At which biaxial strain in the (100) plane does the band gap of InAu7O4 (C2/m) reach 0.53 eV, within 0.01 eV? We answered this with calculations using PBE in CP2K 2026.2. Calculations are available only at 0, +1, +2 and +3 %, so the answer is limited to these settings.

Starting at +1 %, we obtain 0.45 eV. That falls short of the target. To learn which way to move, we ran a second calculation at 0 %, with a result of 0.38 eV.

A linear estimate from the last two runs points to about +2.1 %. We used +2 %, as near to this as possible, and found 0.53 eV. The target, 0.53 eV, is thus reached within the tolerance after three runs, and the search ends.